# Debye temperature across crystals with the rock-salt structure: search for a target value

Candidates come from a set of 9 crystals with the rock-salt structure, and PBE calculations in CP2K 2026.2 give the Debye temperature of each in turn until one reaches 417.23 K, within 20.00 K.

For each candidate, earlier calculations supply the mean nearest-neighbour distance, shown in the table that follows.

| candidate | mean nearest-neighbour distance (Å) |
|---|---|
| ScP | 2.66 |
| WC | 2.18 |
| YSe | 2.88 |
| ScSb | 2.95 |
| NbC | 2.24 |
| ScBi | 3.03 |
| InAs | 2.88 |
| HfAs | 2.71 |
| ScN | 2.26 |

For crystals with the rock-salt structure, earlier results indicate that the mean nearest-neighbour distance and the Debye temperature mostly move in opposite directions. The search therefore picks candidates by their mean nearest-neighbour distance. We start with NbC, which gives 762.11 K. Since the value is too high, the next choice is HfAs, with a larger mean nearest-neighbour distance of 2.71 Å. The calculation returns 293.80 K. We next calculate ScP, whose mean nearest-neighbour distance of 2.66 Å lies nearest to the estimate of about 2.59 Å from a straight line through the last two results. It gives 545.39 K. This concludes the search with no crystal found. The data collected so far, together with the rule that steers the search, require mean nearest-neighbour distance between 2.66 Å and 2.71 Å for a crystal at 417.23 K. None of the remaining candidates meets this condition. The closest case is that of HfAs, at 293.80 K, and the search stops after three runs.